Biaxial strain in the (0001) plane as a means of fixing the volume per atom of CdSe (wurtzite)

Target: a volume per atom of 27.6 Å³ ± 0.1 Å³ for CdSe (wurtzite). Parameter varied: biaxial strain in the (0001) plane. Method: PBEsol, Quantum ESPRESSO 7.5. No setting other than -3, -2, -1 and 0 % can be used in the runs.

Run 1, at -3 %, gives 27.3 Å³. The current result is too low. It is known that stretching a crystal usually gives it more volume, so the search moves to -2 %, where the value is 27.6 Å³. With this result inside the tolerance, the search is concluded.